### Searching crystals of two elements for a wanted longitudinal speed of sound

Question: which of 10 crystals of two elements reaches a longitudinal speed of sound of 5.34 km/s, to within 0.10 km/s? Candidates are run one after another with PBEsol in VASP 6.6.1. From earlier calculations, the candidates have the following values of volume per atom:

| candidate | structure | volume per atom (Å³) |
|---|---|---|
| CuSn2 | fluorite | 21.78 |
| Ni3Ag | Cu3Au type | 11.92 |
| NiB | CsCl type | 7.74 |
| Cd3Au | Cu3Au type | 19.18 |
| WC | wurtzite | 12.39 |
| Hf3Ge | Pm-3n | 19.29 |
| Cu2Si | P-62m | 11.98 |
| LaCu | Pnma | 23.49 |
| BaO | NiAs type | 19.86 |
| Co2Mo | cubic Laves | 11.59 |

The choice is guided by earlier results for crystals of two elements, where the longitudinal speed of sound is mostly lower when the volume per atom is larger. A first calculation for Cd3Au gives a longitudinal speed of sound of 3.03 km/s. Since that is too low, we pick Co2Mo, whose volume per atom is smaller at 11.59 Å³. Its result is 6.66 km/s. That is too high, so next comes a crystal with a larger volume per atom: Cu2Si, at 11.98 Å³. It gives 5.30 km/s. So this is the crystal we were looking for.